**Matching a required change in volume per atom within a set of point defects in crystals that contain molybdenum**

The task is to find which of 10 point defects in crystals that contain molybdenum has a change in volume per atom of 1.5 %, within 0.1 %. The change in volume per atom is calculated for one candidate at a time with PBE+D3(BJ) in the unnamed plane-wave code.

Earlier calculations provide the distance to the site's neighbours for the candidates as follows.

```
candidate	crystal structure	defect	mean distance to neighbours (Å)
NbMoSe4	Pmma	S-doped, cell of 24 atoms	2.4276
TiReMo2S8	Pmm2	P-doped, cell of 24 atoms	2.4349
WMo3Se4S4	Cm	16.7% V	2.3930
WMoTe4	P2_1/m	3.12% P	2.4667
MoSeS	P-6m2	Sb-doped, cell of 24 atoms	2.5564
ReWMo2Se8	Imm2	12.5% P	2.4184
NbW2MoSe8	P3m1	In-doped, cell of 48 atoms	2.6722
WMo3SeS7	P3m1	I-doped, cell of 48 atoms	2.7729
W2Mo2SeS7	Cm	V-doped, cell of 24 atoms	2.3547
Ta2Mo2Te3S5	Cm	12.5% In	2.5351
```

Among point defects in crystals that contain molybdenum, a larger distance to the site's neighbours mostly goes with a larger change in volume per atom, according to earlier results. This guides the choice of candidates.

The search starts with WMo3Se4S4 with 16.7% V, which gives -0.9 %.

The result is too low, so the next candidate has a larger distance to the site's neighbours: Ta2Mo2Te3S5 with 12.5% In, with 2.5351 Å. It gives 1.5 %.

That is within the tolerance, which ends the search with this crystal.